## Finding the thickness of a film with (110) faces that gives HgSe (zinc blende) a target band gap

Task: find the thickness of a film with (110) faces at which the band gap of HgSe (zinc blende) reaches 0.956 eV, within 0.040 eV. Each run calculates the band gap with HSE06 in VASP. Geometries were relaxed with PBE in a preceding step. Runs are possible only at 6.7, 11.1, 15.5 and 20 Å.

The first run, at 15.5 Å, gives 0.678 eV. This is too low, and one run does not show which way to go, so a second run is made at 20 Å. It gives 0.507 eV. The direction was wrong. A run at 6.7 Å, on the other side, gives 1.383 eV. Since the results at 6.7 Å and 15.5 Å bracket the target, 11.1 Å is tried next and gives 0.944 eV. The result lies within the tolerance of the target, and the search stops after four runs.